# Which pressure gives Ga3InSb4 (R3m) the wanted lattice parameter c

For Ga3InSb4 (R3m), the pressure is varied until the lattice parameter c reaches 43.31 Å, within 0.08 Å. Each value comes from PBE+D3(BJ) in VASP. Settings available for runs: 0, 2, 4 and 8 GPa. Intermediate values are not covered.

A first run at 2 GPa yields 42.73 Å. Pressure usually shortens the lattice parameters. With the value so far too low, the search continues at 0 GPa, which yields 43.26 Å. That is close enough to the target of 43.31 Å, and no further runs are needed.